We sought the biaxial strain in the (001) plane at which the minimum optical phonon frequency of VCoSi (half-Heusler) reaches 282.3 cm⁻¹, within 2.0 cm⁻¹, using r2SCAN calculations in the unnamed plane-wave code. Runs are available at 0, +1, +2 and +3 % and at no other settings.

Starting at +3 %, we obtain 271.0 cm⁻¹.

An undershoot at the very first run, which used the outermost setting, leaves a single direction open. Moving one step in that direction, to +2 %, gives 283.4 cm⁻¹.

As this falls within the tolerance, the search stops, having taken two runs in total.

Exactly 282.3 cm⁻¹ would be expected near +2.09 %, as estimated by interpolation between the runs.